### Which of the crystals that contain nitrogen has the wanted longitudinal speed of sound

Find which of 11 crystals that contain nitrogen has a longitudinal speed of sound within 0.09 km/s of 4.77 km/s. Each candidate is calculated in turn, using PET-OMAD-S in UPET 0.3.1. We begin with the volume per atom of each candidate, known from earlier calculations.

```
candidate          volume per atom (Å³)
Hf8C3N3 (C2/m)                    13.46
MgTiAlInN4 (P3m1)                 12.01
HfTiNbN3 (P3m1)                   10.42
TaVCN (P31m)                       9.85
AlGa2InAs2N2 (Cm)                 17.43
AlIn2As2N (Cm)                    21.35
TaMoN2 (Pmma)                     10.13
GaB3N4 (P-43m)                     7.13
Sc3BiN4 (C2/m)                    12.47
Ga4P3N (P-43m)                    17.60
Ta3VC2N2 (P3m1)                   10.42
```

In earlier results for crystals that contain nitrogen, the volume per atom and longitudinal speed of sound mostly move in opposite directions, a larger volume per atom going with a lower longitudinal speed of sound. This shapes the choice. Candidate 1 is TaMoN2, with a longitudinal speed of sound of 6.63 km/s. Since the value exceeds the target, we choose a larger volume per atom: Hf8C3N3 (13.46 Å³), which gives 5.26 km/s. Above target, so the next candidate has a larger volume per atom. This is Ga4P3N, at 17.60 Å³, giving 6.10 km/s. The result for Ga4P3N moved away from the target, against the rule of thumb, so the volume per atom is not all that counts. The search continues. Since the value exceeds the target, we choose a larger volume per atom: AlIn2As2N (21.35 Å³), which gives 4.74 km/s. We have found the crystal matching 4.77 km/s, after four runs.